**Biaxial strain in the (0001) plane required for a given band gap of In6As5P (P3m1)**

The target is a band gap of 0.276 eV for In6As5P (P3m1), to within 0.007 eV. The setting varied is biaxial strain in the (0001) plane, and each run uses r2SCAN+D3(BJ)-ATM in the unnamed plane-wave code. Of all possible settings, only -2.4, -1.2, 0 and +1.2 % are covered by calculations.

The search begins at 0 %, with a result of 0.259 eV. This is too low. A single run does not show which way to go, so a second run is made at +1.2 %. It gives 0.145 eV. Going the other way, to -2.4 %, gives 0.301 eV. Since the results at -2.4 % and 0 % lie on either side of the target, -1.2 % is tried next, giving 0.295 eV. No setting meets the target. Neighbouring settings -1.2 % and 0 % give results on either side of 0.276 eV, both outside the tolerance. Of the two, 0 % comes closest with 0.259 eV, and a linear interpolation places the target at about -0.6 %.

In the table that follows, each run is given in the order it was carried out.

| strain (%) | band gap (eV) |
|---|---|
| 0 | 0.259 |
| 1.2 | 0.145 |
| -2.4 | 0.301 |
| -1.2 | 0.295 |